Finding the strain along [001] under uniaxial stress at which Lu2S3 (Pnma) reaches a target band gap

The goal is to find the strain along [001] under uniaxial stress that brings the band gap of Lu2S3 (Pnma) to 1.40 eV, with a tolerance of 0.01 eV. Each run is an HSEsol calculation in VASP. The crystal structures had been relaxed with r2SCAN before these calculations. In this exercise, calculations are limited to -2, -1, 0, +1 and +2 %.

Starting at 0 %, we obtain 1.42 eV. This value is above the target. With only one point, the direction is not yet clear, so we try -2 % next and get 1.38 eV. The linear estimate from the last two runs is about -1.0 %. Of the available settings, -1 % is nearest. It gives 1.40 eV. This is within the tolerance, so the search ends here.